### Finding a crystal with a chosen bulk modulus among crystals that contain lead

This section searches 10 crystals that contain lead for a bulk modulus of 120.2 GPa, with a tolerance of 5.0 GPa. The bulk modulus is calculated for each candidate in turn, with PBE in the unnamed code.

Earlier calculations provide the formation energy for all candidates, shown in the table.

| candidate | structure | formation energy (eV/atom) |
|---|---|---|
| MgSnPb4Te6 | P-3m1 | -0.4484 |
| Pb7SeS6 | C2/m | -0.5566 |
| Ba2TiPbO6 | P4/mmm | -2.3408 |
| Ti2SnPb3O9 | P4mm | -1.9880 |
| CdSnPb4Te6 | P-3m1 | -0.3668 |
| Sn2PbTe2Se | P3m1 | -0.3732 |
| HfTi2PbO6 | P4/mmm | -2.3185 |
| CdPb2TeSe2 | Immm | -0.4559 |
| SiPb3Se | P3m1 | 0.0261 |
| Ge3PbO8 | Cmmm | -1.3112 |

Among crystals that contain lead, a higher formation energy has mostly gone with a lower bulk modulus in earlier results, and the search uses this as a guide.

1. For the first candidate, Ti2SnPb3O9, the result is 68.5 GPa.
2. Since the value is too low, the search turns to a lower formation energy, choosing Ba2TiPbO6 (-2.3408 eV/atom). It gives 122.4 GPa.

This crystal is the one that was looked for, so the search ends after two runs.